This search looks for the pressure at which the lattice parameter a of Al2FeRu (P4/mmm) comes to 2.9291 Å, within 0.0020 Å, using PBE in VASP. Only the settings 0, 2, 4 and 6 GPa are available for runs.

The search begins at 0 GPa, with a result of 2.9509 Å. Because pressure usually shortens the lattice parameters, a result that is too high points to 4 GPa as the next setting. That run gives 2.9293 Å. This value falls within the tolerance, and the search concludes.